Among 15 crystals that contain iridium, a crystal with a maximum zone-centre phonon frequency without LO shift of 714.54 cm⁻¹ ± 20.00 cm⁻¹ is sought. Candidates are calculated one after another using the unnamed plane-wave code at the PBEsol level.

The mean atomic mass of each candidate is already known and is listed below.

| candidate | mean atomic mass (u) |
|---|---|
| IrSe2 (rutile) | 116.72 |
| Ta2IrW (P4/mmm) | 184.49 |
| HfIrSi (P-62m) | 132.93 |
| AlCuIrRu (P3m1) | 95.95 |
| IrRuSi2 (P4/mmm) | 87.36 |
| RhIr3 (P-6m2) | 169.89 |
| NbIr3 (Cu3Au type) | 167.39 |
| Ta2Al3Ir (P6_3/mmc) | 105.84 |
| Al3Ir2 (P-3m1) | 93.08 |
| Ta7Ir (Pm-3) | 182.36 |
| Nb2CuIr (Pmm2) | 110.39 |
| V3Ir (Pm-3n) | 86.26 |
| CuIr2W (P4/mmm) | 157.96 |
| Ba3IrO6 (C2/m) | 70.02 |
| RhIrO4 (Cmmm) | 59.85 |

The choice of candidates is guided by earlier results for crystals that contain iridium, in which a higher mean atomic mass mostly goes with a lower maximum zone-centre phonon frequency without LO shift. The search begins with V3Ir, giving 333.75 cm⁻¹. As the last result is too low, RhIrO4, with a lower mean atomic mass (59.85 u), was calculated next and gave 751.01 cm⁻¹. Joining the last two results by a straight line, the target corresponds to a mean atomic mass of approximately 62.16 u. The calculation for Ba3IrO6, the nearest remaining candidate at 70.02 u, gave 709.32 cm⁻¹. The result lies within the tolerance, and the crystal is taken as the one that was looked for.